Using VASP with LDA, the maximum atomic spin moment is calculated for one candidate at a time, to find which of 14 single layers has a value of 2.7 μB, within 0.1 μB.

For each candidate, the mean nearest-neighbour distance has been calculated before, and the values are given in the table below.

```
candidate,mean nearest-neighbour distance (Å)
TiBr3,2.527
NbVSe4,2.484
NbVTe4,2.692
MnSnP2SeS5,2.179
ZrVP2Cl2,2.401
CoWS2Br2,2.369
CrTe2,2.634
VCoS2Br2,2.304
HfVSeS3,2.394
MnSnP2S6,2.167
MnSnP2Se4S2,2.238
NiCl2,2.324
MnPSe3,2.307
Ce2TeI2,3.095
```

Among single layers, the maximum atomic spin moment has mostly been found to decrease as the mean nearest-neighbour distance becomes larger in earlier results, so this helped decide which candidate to try next.

1. The first candidate is MnSnP2S6, and its maximum atomic spin moment comes out as 4.0 μB.
2. The value is too high. The next choice is therefore HfVSeS3, which has a larger mean nearest-neighbour distance of 2.394 Å, and its result is 0.3 μB.
3. A straight line through the two latest results points to a mean nearest-neighbour distance near 2.247 Å. The remaining candidate closest to this is MnSnP2Se4S2 (2.238 Å). The calculation yields 4.0 μB.
4. A linear estimate points to a mean nearest-neighbour distance of about 2.293 Å. Among the remaining crystals, VCoS2Br2 is closest (2.304 Å). For it, 1.6 μB is found.

Since no untried candidate has a mean nearest-neighbour distance between 2.238 Å and 2.304 Å, which is where the results and the search rule place the wanted crystal, the search ends without a result. VCoS2Br2 came closest, with 1.6 μB.